Searching crystals of space group P-6m2 for a target formation energy

Which of 12 crystals of space group P-6m2 has a formation energy of -0.540 eV/atom, within 0.090 eV/atom? We calculate the formation energy for one candidate at a time with r2SCAN in the unnamed plane-wave code. Known values of the mean nearest-neighbour distance from earlier calculations are given for all candidates in the table below.

```
candidate  mean nearest-neighbour distance (Å)
Ta2VN3                                  2.1605
ZrMoC2                                  2.2204
Al2GaInO6                               1.9702
Pb6TeSe5                                3.0348
TaNbCo6                                 2.4563
ZrNb3N4                                 2.2130
Cu3Pt                                   2.5462
LuGaIn2O6                               2.0646
TaNb2P3                                 2.5393
Nb5MoN6                                 2.1947
Fe3Mo3Sn2                               2.6193
AlGaIn2O6                               1.9595
```

Earlier results for crystals of space group P-6m2 show that those with a larger mean nearest-neighbour distance mostly have a higher formation energy. This guides the choice of the next candidate.

Starting with Fe3Mo3Sn2, we get 0.175 eV/atom.

Since the value is above the target, the next choice is TaNbCo6, whose mean nearest-neighbour distance is smaller at 2.4563 Å. The result is -0.041 eV/atom.

The last two results, joined by a straight line, point to a mean nearest-neighbour distance near 2.0797 Å. Running LuGaIn2O6, whose mean nearest-neighbour distance of 2.0646 Å is the nearest among those left, gives -2.300 eV/atom.

We need a higher value and therefore a larger mean nearest-neighbour distance. The next candidate, ZrMoC2 (2.2204 Å), yields -0.502 eV/atom.

With this result the target of -0.540 eV/atom is met, and the search among the crystals is complete.